We are looking among 14 crystals of the CsCl type for one with a maximum zone-centre phonon frequency without LO shift of 164.0 cm⁻¹, to within 6.0 cm⁻¹. Each candidate is calculated separately with PET-OMat-S in UPET 0.3.1. Earlier calculations give the bulk modulus for each candidate, as listed below.

```
candidate	bulk modulus (GPa)
LaAl	50
MnAu	104
NbMo	211
FeRh	189
CdAu	87
BaHg	24
HfCo	143
FeCo	179
CuPd	151
CaHg	34
ScAg	77
ZnAu	109
SrHg	29
TiFe	183
```

For crystals of the CsCl type, earlier results show a maximum zone-centre phonon frequency without LO shift that is mostly higher where the bulk modulus is higher. We let this guide which candidate to try.

We begin with SrHg and obtain 82.2 cm⁻¹.

The result is below the target. We move to a higher bulk modulus and pick MnAu (104 GPa), which gives 157.9 cm⁻¹.

A straight line through the last two results puts the target at a bulk modulus of about 110 GPa. Of the candidates left, ZnAu comes nearest (109 GPa), and it gives 129.4 cm⁻¹.

This goes against our rule of thumb: ZnAu took us away from the target. So the bulk modulus is only a rough guide, and the search goes on. Since we fell short, we look for a higher bulk modulus. CuPd, at 151 GPa, gives 208.9 cm⁻¹.

Drawing a straight line through the last two points, we expect the target near a bulk modulus of 127 GPa. So we take HfCo (143 GPa) and get 162.4 cm⁻¹.

The result lies within the tolerance, so this crystal is the one we wanted.